### A target minimum direct gap among crystals of space group R3m

Among 9 crystals of space group R3m, we look for one with a minimum direct gap of 2.469 eV, to within 0.070 eV. Each candidate is calculated in turn with PW91, using VASP. The crystal structures were relaxed beforehand with PBE.

Each candidate's mean atomic mass is known in advance. Here they are.

```
candidate    mean atomic mass (u)
BaHfNCl                     91.32
HfSiC2                      57.65
AlInP2                      50.94
Ga2CS                       45.88
MgPb4Te2Se3                134.52
SrZrO3                      45.37
CaSnO2                      47.70
ZnCdTe2                    108.25
SrSnO2                      59.58
```

Earlier results for crystals of space group R3m show that those with a higher mean atomic mass mostly have a smaller minimum direct gap, and this guides the choice.

The search begins with MgPb4Te2Se3, whose minimum direct gap turns out to be 0.648 eV. The value falls short, so we go to BaHfNCl, whose mean atomic mass of 91.32 u is lower. We obtain 0.165 eV. With BaHfNCl, the value went the wrong way despite the rule of thumb. Evidently the mean atomic mass is not the only factor, and the search goes on. Since the value is too low, we pick a candidate with a lower mean atomic mass. That is SrZrO3, at 45.37 u, which yields 3.828 eV. From a linear estimate based on the last two results, the target lies at a mean atomic mass of about 62.42 u. The nearest remaining candidate, SrSnO2 with 59.58 u, gives 2.452 eV. This crystal satisfies the requirement, and we can stop after four runs.